### Mean nearest-neighbour distance of Si5Ge2SnC4 (Cm) as a function of biaxial strain in the (010) plane

For Si5Ge2SnC4 (Cm), the biaxial strain in the (010) plane is varied until the mean nearest-neighbour distance is within 0.0010 Å of 2.0189 Å. The runs use PBEsol in GPAW. No runs can be made at settings other than 0, +0.75, +1.5 and +2.25 %.

The first run, at 0 %, gives 2.0151 Å. So far the result is too low. It is known that stretching a crystal usually moves its atoms apart. This points to +0.75 % as the next setting, and it gives 2.0220 Å. None of the available settings reaches 2.0189 Å within the tolerance. The target lies between the results of the adjacent settings 0 % and +0.75 %, and +0.75 % is the closer of the two at 2.0220 Å. Linear interpolation gives an estimate of about +0.41 %.